Target for this search: a band gap of 0.85 eV, within 0.10 eV, among 10 crystals of four elements. The candidates are calculated one by one with mBJ in VASP 6.6.1. Prior to these calculations, all structures had been relaxed using PBE. For all candidates, the mean atomic mass is available in advance. The values are as follows.

| candidate | structure | mean atomic mass (u) |
|---|---|---|
| CdPbTeSe | R3m | 131.5 |
| Sc2GaIn2N5 | R3m | 45.9 |
| YAlInN3 | P3m1 | 45.5 |
| TaPb2BiO6 | Amm2 | 90.0 |
| SrTiAl2O6 | I-42m | 28.5 |
| Si2GeSn3O12 | P1 | 37.6 |
| LuYAl2O6 | I-42m | 41.4 |
| Zn5TeSe2S2 | I-4m2 | 67.7 |
| TaNbAg2O6 | P4/m | 58.6 |
| Sc2GeTe3S | Imm2 | 82.5 |

Previous results for crystals of four elements point to an opposing tendency, namely that a higher mean atomic mass mostly accompanies a smaller band gap. This informs the choice. For YAlInN3, the first candidate, the calculation gave 2.49 eV. The value lies above the target. The next calculation was for Sc2GeTe3S, which has a higher mean atomic mass (82.5 u), and the result was 0.44 eV. Drawing a straight line through the previous two results pointed to a mean atomic mass of about 75.1 u. Among those left, Zn5TeSe2S2 (67.7 u) was closest. Its result was 2.34 eV. After three runs, no crystal meeting the condition has been found. The results and the search rule together place the mean atomic mass of the wanted crystal between 67.7 u and 82.5 u, a range that no remaining candidate occupies. Nearest to the target of 0.85 eV was Sc2GeTe3S, with 0.44 eV.